I ask at which biaxial strain in the (0001) plane the strain normal to the plane of GaAlN2 (P3m1) reaches 0.703 %, within 0.070 %, and answer it with PET-OMat-S calculations in UPET 0.3.1. The available settings are limited to -1.6, -0.8, +0.8 and +1.6 %. No other settings can be run.

The run at +0.8 % comes first and gives -0.376 %. The value so far is too low. Since a crystal that is stretched in a plane usually gets thinner across it, I move to -1.6 %, which gives 0.704 %. With this value inside the tolerance, the search is complete after two runs. Exactly 0.703 % would, by interpolation between the runs, lie at about -1.598 %.